At which strain along [001] under uniaxial stress does the volume per atom of Ni3PtSi2Ge2 (Pm) reach 13.399 Å³, within 0.007 Å³? We answered this with calculations using PBEsol in GPAW. The available runs are restricted to 0, +1, +2 and +3 %, and intermediate settings were not computed.

We started at 0 %, which gives 13.309 Å³. It is known that stretching a crystal usually gives it more volume. As the value so far is too low, the search turned to +1 %, where the result was 13.354 Å³. By a linear estimate from the last two results the target lies near +2.0 %, so the next run was at +2 %, the closest available, giving 13.397 Å³. This lies within the tolerance around the target of 13.399 Å³, so the search ends after three runs.